For MgO (P6_3/mmc), we want to find the pressure at which the minimum direct gap comes to 3.53 eV, within 0.03 eV. We answer this with calculations using LDA in SIESTA. The settings available to us are limited to 0, 4, 8, 12 and 16 GPa, so the search has to stay within these values.

Our first calculation is at 0 GPa, and the result is 3.39 eV. A value that is too low at an extreme setting narrows the search a good deal: only the settings on one side are left. Following this, we move on to 8 GPa. The calculation gives 3.67 eV. A linear estimate from the last two runs puts the target at about 4.0 GPa. The nearest setting we can use is 4 GPa, which gives 3.54 eV. We have reached 3.53 eV within the tolerance, and the search ends here.